### Finding the share of Si replaced by Al that gives HfTiSi4 (C2/m) the wanted lattice parameter c

For HfTiSi4 (C2/m), we search for the share of Si replaced by Al that gives a lattice parameter c of 7.254 Å, within 0.002 Å. Each run uses r2SCAN in the unnamed plane-wave code. We can run the calculations only at 0, 4.17, 6.25 and 12.5 %.

We begin with 6.25 %, which gives 7.232 Å. Since the value is too low and one point gives no direction, we add a run at 0 %, which yields 7.211 Å. A straight line through the last two runs reaches the target at about 12.8 %. The nearest available setting is 12.5 %, which gives 7.253 Å. This lies within the tolerance, so the search stops here after three runs.

Here are all of these runs in one table, in the order we ran them.

```
share replaced (%)  c (Å)
6.25                7.232
0                   7.211
12.5                7.253
```